# On the dependence of the density of SiC (P3m1) on biaxial strain in the (0001) plane

The aim is to find, by calculation with EDIP in LAMMPS 22 Jul 2025, the biaxial strain in the (0001) plane for which the density of SiC (P3m1) equals 3.178 g/cm³ within 0.007 g/cm³. Calculations are available at -1.5, -0.75, 0, +0.75 and +1.5 % and at no other settings.

We begin at 0 %, where the calculation yields 3.208 g/cm³. It is known that stretching a crystal usually lowers its density. Given a value that is too high, the search turns to +1.5 %, where the result is 3.139 g/cm³. A straight line through the last two runs reaches the target at about +0.65 %. The nearest available setting is +0.75 %, which gives 3.173 g/cm³. Since this falls within the tolerance, the search is complete.